Looking through crystals of space group Imma for a suitable mean nearest-neighbour distance

The task is to find which of 14 crystals of space group Imma comes to a mean nearest-neighbour distance of 2.5366 Å, allowing 0.0300 Å. The candidates are calculated with PBEsol in VASP 6.6.1, one at a time. For every candidate, the mean atomic mass is already available, as shown below.

| candidate | mean atomic mass (u) |
|---|---|
| BaZrPb2S7 | 78.85 |
| HfSi2N4 | 41.53 |
| Zr4SiC | 67.50 |
| MgF2 | 20.77 |
| In2CdO4 | 58.01 |
| CsSnI2Br | 117.06 |
| Zn3SiO | 48.04 |
| AlCuSnO4 | 39.03 |
| ZrSnS4 | 56.36 |
| SrPbO3 | 68.56 |
| Al4CoNi2Rh | 48.39 |
| MgVCrO4 | 27.32 |
| AlNiCu | 49.74 |
| NbCoRu | 84.30 |

Previous results for crystals of space group Imma indicate that the mean nearest-neighbour distance is mostly larger where the mean atomic mass is higher. This relation guided the search.

The search starts with HfSi2N4, which gives 1.8654 Å. Since the result is below the target, a crystal with a higher mean atomic mass is chosen next. This is NbCoRu, whose mean atomic mass is 84.30 u, and it gives 2.5512 Å. Since this lies within the tolerance, this crystal is the one being searched for.